**Search among crystals that contain tin for a given volume per atom**

Task: among 12 crystals that contain tin, find one with a volume per atom of 25.029 Å³ (tolerance 0.600 Å³). Method: SCAN, in VASP, one candidate per run.

Each candidate, with its mean atomic mass, which is already known:

```
candidate   structure  mean atomic mass (u)
CsSnI2Br       P4/mmm                 117.1
HfSn3O8         P-42m                  55.2
Sn2SO5           C2/m                  43.7
Ba3SnO4          Amm2                  74.3
Sn3N4          P6_3/m                  58.9
Si7Sn           P-4m2                  39.4
HfGeSn4N8          Pm                  59.9
SiGe2Sn         I-42d                  73.0
Si3SnO8          Immm                  27.6
CaSn3      Cu3Au type                  99.1
SiGe5Sn2          R3m                  78.6
ZrGe2SnO8        Cmmm                  40.3
```

In earlier results for crystals that contain tin, the volume per atom is mostly larger where the mean atomic mass is higher. This is used to select among the candidates. Starting with Si3SnO8, the volume per atom comes out as 8.841 Å³. Since the last result is too low, the next candidate has a higher mean atomic mass: Ba3SnO4, at 74.3 u, giving 20.113 Å³. Estimate (straight line, last two results): mean atomic mass of 94.7 u. Remaining candidate closest to it: CaSn3, 99.1 u. Result: 26.277 Å³. Too high. Next candidate, lower in mean atomic mass: SiGe5Sn2 (78.6 u), with 25.438 Å³. The result matches the target 25.029 Å³, so this is the crystal looked for. The search stops after four runs.